Searching crystals of two elements for a target volume per atom

Calculations with VASP 6.6.1 at the PBE+D3 level are applied to 12 crystals of two elements, one at a time, to find a crystal whose volume per atom is 33.7 Å³ within 0.7 Å³. Listed below is the known mean atomic mass of each candidate crystal.

| candidate | mean atomic mass (u) |
|---|---|
| InTe (rock salt) | 121.21 |
| NaBi (P4/mmm) | 115.98 |
| BiSb (P2_1/m) | 165.37 |
| Bi2Te (P-3m1) | 181.85 |
| InBi (P4/nmm) | 161.90 |
| InN (zinc blende) | 64.41 |
| AgCl (rock salt) | 71.66 |
| InP (zinc blende) | 72.90 |
| Mg3As2 (Pn-3m) | 44.55 |
| MgCu (P4mm) | 43.93 |
| Na2S (antifluorite) | 26.01 |
| GaTe (P6_3/mmc) | 98.66 |

For crystals of two elements, earlier results show that the mean atomic mass and the volume per atom mostly rise together, with a higher mean atomic mass usually coinciding with a larger volume per atom, and the search made use of this. Calculated first, InP has a volume per atom of 25.9 Å³. As the result falls short of the target, the search turns to a crystal with a higher mean atomic mass, namely InTe (121.21 u), and obtains 30.3 Å³. The linear estimate points to a mean atomic mass of about 158.54 u, and among the crystals still available InBi, at 161.90 u, lies closest. It gives 30.6 Å³. Because the last value is too low, Bi2Te is chosen next for its higher mean atomic mass of 181.85 u, yielding 34.3 Å³. This value matches the target of 33.7 Å³ within the tolerance, so this crystal is the one sought.